Using r2SCAN in VASP, we went through 11 crystals that contain arsenic one candidate at a time, looking for one with a Debye temperature of 245.6 K, within 9.0 K.

The following table collects the volume per atom for each candidate, as obtained in earlier calculations.

```
candidate      structure  volume per atom (Å³)
GaInAsP             Pmm2                 24.17
K4NiPdAs4           C2/m                 27.32
ZrCoAs      half-Heusler                 16.29
Al6Sb5As           P-62m                 22.51
Cd2Ge2AsP3            C2                 23.13
InAs                Pa-3                 26.10
Cd2Sn2AsP3            C2                 26.19
Al6As5N             P31m                 20.12
B2AsP              P-4m2                 12.63
AlGaBiAs      I2_12_12_1                 27.02
CoAs                Pnma                 13.09
```

We are guided by earlier results for crystals that contain arsenic, in which a larger volume per atom mostly came with a lower Debye temperature.

First in line is Al6As5N. Its Debye temperature is 444.5 K.

Since the value is too high, the next candidate should have a larger volume per atom. We chose InAs, with 26.10 Å³, and found 253.2 K.

That result lies within the tolerance, which makes this crystal the one sought. The search took two runs in total.